### Locating a crystal with a chosen Young's modulus among crystals that contain tin

The question is which of 13 crystals that contain tin has a Young's modulus of 54.59 GPa, within 6.00 GPa. We calculate the Young's modulus for one candidate at a time, with PET-OMAD-S in UPET.

Previous calculations provide the mean nearest-neighbour distance of all candidates, and we summarise them in the table that follows.

<table>
<tr><th>candidate</th><th>mean nearest-neighbour distance (Å)</th></tr>
<tr><td>Si5GeSn2 (Pmm2)</td><td>2.4232</td></tr>
<tr><td>TiSnN2 (R-3m)</td><td>2.2082</td></tr>
<tr><td>Zn4SiSn3P8 (C2)</td><td>2.3503</td></tr>
<tr><td>Mg2SiSnN4 (I-4)</td><td>1.8863</td></tr>
<tr><td>Cd2SnPb2S5 (R3m)</td><td>2.8092</td></tr>
<tr><td>Ge4SnTe2Se3 (R3m)</td><td>2.7758</td></tr>
<tr><td>Cu2ZnSnS4 (I-42m)</td><td>2.2985</td></tr>
<tr><td>CdCu2SnTeSe3 (Aem2)</td><td>2.4671</td></tr>
<tr><td>WSn3O8 (Immm)</td><td>2.0147</td></tr>
<tr><td>Hf3Sn3N8 (P-6)</td><td>2.0285</td></tr>
<tr><td>Si2Ge3Sn3 (P3m1)</td><td>2.5035</td></tr>
<tr><td>Sn3SbAs2 (Immm)</td><td>2.8547</td></tr>
<tr><td>TiSnAs2Te2 (Imm2)</td><td>2.7880</td></tr>
</table>

The choice is guided by earlier results for crystals that contain tin. In those, crystals with a larger mean nearest-neighbour distance mostly show a lower Young's modulus. We begin with Cu2ZnSnS4. Result: 74.35 GPa. The result is above the target. We therefore choose a candidate with a larger mean nearest-neighbour distance, namely Si5GeSn2 (2.4232 Å), and obtain 89.17 GPa. Contrary to the rule of thumb, Si5GeSn2 took us further from the target. The mean nearest-neighbour distance evidently does not decide everything, and the search goes on. We are above the target and go to a larger mean nearest-neighbour distance: the calculation for Si2Ge3Sn3, with a mean nearest-neighbour distance of 2.5035 Å, yields 70.58 GPa. We are above the target and go to a larger mean nearest-neighbour distance: the calculation for Ge4SnTe2Se3, with a mean nearest-neighbour distance of 2.7758 Å, yields 57.65 GPa. Hence this crystal is the one we set out to find, and the search ends.